This study searches 10 crystals of space group C222 for a lattice parameter a of 6.269 Å within 0.070 Å. Each candidate is evaluated in turn with PET-OMat-S+D3(BJ) as implemented in UPET. Known values of the mean atomic mass for all candidates are summarised as follows.

```
candidate	mean atomic mass (u)
Al3SbAs2	58.76
Al2GaN3	27.62
ZrHf3O8	62.89
Ga2InN3	49.38
Si2SnO6	30.10
Al5InAs6	58.27
Sn2Se6C	80.36
WMo2Si6	60.47
Al5InP6	36.30
In4CuAgAs2Te4	107.58
```

Earlier results for crystals of space group C222 indicate that those with a higher mean atomic mass mostly also have a larger lattice parameter a, and this trend guides the choice of candidates.

The initial calculation, for Ga2InN3, returns a lattice parameter a of 4.677 Å. Since the result lies below the target, the next candidate should have a higher mean atomic mass. The choice is In4CuAgAs2Te4 (107.58 u), giving 6.253 Å. Agreement with 6.269 Å is achieved within the tolerance, identifying this crystal as the one sought.